### A worked search: matching a target Young's modulus among crystals with the wurtzite structure

Using PET-MAD-S 1.6 in UPET, we calculate the Young's modulus of one candidate at a time, looking among 12 crystals with the wurtzite structure for one that gives 310 GPa within 3 GPa. Earlier calculations give the mean nearest-neighbour distance for every candidate, as shown in the following table.

| candidate | mean nearest-neighbour distance (Å) |
|---|---|
| CuO | 1.9293 |
| CdS | 2.5410 |
| ZnS | 2.3342 |
| LaTe | 3.1136 |
| SiSn | 2.6090 |
| HgSe | 2.6824 |
| AlN | 1.8881 |
| InP | 2.5552 |
| SiGe | 2.4021 |
| GeSn | 2.6614 |
| InAs | 2.6423 |
| HgTe | 2.8402 |

Earlier results for crystals with the wurtzite structure show that those with a larger mean nearest-neighbour distance mostly have a lower Young's modulus. We can use this to guide our choice.

The first candidate is CdS, and its Young's modulus comes out as 41 GPa.

To bring the value up toward the target, we try CuO, with a smaller mean nearest-neighbour distance of 1.9293 Å. The result is 40 GPa.

Against our expectation, CuO gives a result further from the target. Clearly more than the mean nearest-neighbour distance matters here, and we carry on. Since the value falls short, we look for a smaller mean nearest-neighbour distance. AlN has 1.8881 Å, and its result is 311 GPa.

This lies within the tolerance, so the search ends with this crystal.